Locating the biaxial strain in the (001) plane at which Ge4SnTe5 (Cm) reaches a target mean nearest-neighbour distance

The question is which biaxial strain in the (001) plane brings the mean nearest-neighbour distance of Ge4SnTe5 (Cm) to 2.82 Å, within 0.01 Å. Calculations with r2SCAN in VASP answer it. Runs are available only at -1.2, 0, +1.2 and +2.4 %.

At 0 % the result is 2.84 Å.

The result so far is too high, and stretching a crystal usually moves its atoms apart. This points to -1.2 %, which gives 2.82 Å. The target is 2.82 Å, and this result is within tolerance. The search ends after two runs.